Question: at which share of In replaced by Pb does the density of In2Ru (P4/mmm) reach 11.27 g/cm³, within 0.20 g/cm³? We answer this with PBEsol calculations in the unnamed code. Runs can be done at 0, 25, 50, 75 and 100 % and nowhere else. Any answer has to come from one of these settings.

The search begins at 25 %, with a result of 9.81 g/cm³. The result lies below the target. A second run at 0 % should show the direction. It gives 8.84 g/cm³. That step moved away from the target. Going the other way, we try 50 %. This gives 10.58 g/cm³. A linear estimate from the last two points puts the target near 70 %. We run 75 %, the closest setting. It gives 11.35 g/cm³. That is within the tolerance of the target. The search ends here.